At which biaxial strain in the (0001) plane does the band gap of CaMg2Sb2 (P-3m1) come to 0.704 eV, within 0.008 eV? The following runs with WC in FLEUR settle this. Before these calculations, the structures had been relaxed with PBEsol. Only the settings -0.5, 0, +0.5 and +1 % can be used for runs.

Our first setting is -0.5 %. The result is 0.764 eV. The first run used the setting at one end of the available range, and its result was too high. That leaves only the settings on one side, so the workflow moves on to 0 %, which gives 0.708 eV. That is close enough to 0.704 eV to fall within the tolerance, and the search stops after two runs.